Selection of a crystal of prescribed entropy at 298 K from crystals that contain iridium

The target is an entropy at 298 K of 27 J/(K·mol of atoms) ± 1 J/(K·mol of atoms). Among 10 crystals that contain iridium, candidates are calculated one by one using PBEsol (VASP 6.6.1). Previously calculated mean nearest-neighbour distances for all candidates are as follows.

| candidate | mean nearest-neighbour distance (Å) |
|---|---|
| CuIr (WC type) | 2.63 |
| IrF3 (R-3c) | 2.01 |
| NbRhIr2 (P4/mmm) | 2.73 |
| IrSbTe (P2_13) | 2.65 |
| HfIr3 (Cu3Au type) | 2.77 |
| PdIr (P4/mmm) | 2.72 |
| LiGa2Ir (Heusler) | 2.61 |
| CaIrSi3 (I4mm) | 2.50 |
| TaIr3 (Cu3Au type) | 2.75 |
| VIr3 (Cu3Au type) | 2.68 |

Previous results for crystals that contain iridium establish a tendency for the entropy at 298 K to be higher where the mean nearest-neighbour distance is larger. The search makes use of this.

1. Starting with CuIr, the entropy at 298 K is 36 J/(K·mol of atoms).
2. Since the result is too high, the next candidate has a smaller mean nearest-neighbour distance. IrF3, with 2.01 Å, gives 22 J/(K·mol of atoms).
3. The result is too low. Next is a crystal with a larger mean nearest-neighbour distance: CaIrSi3, with 2.50 Å. It gives 28 J/(K·mol of atoms).

With this result, the crystal matching the target of 27 J/(K·mol of atoms) is found.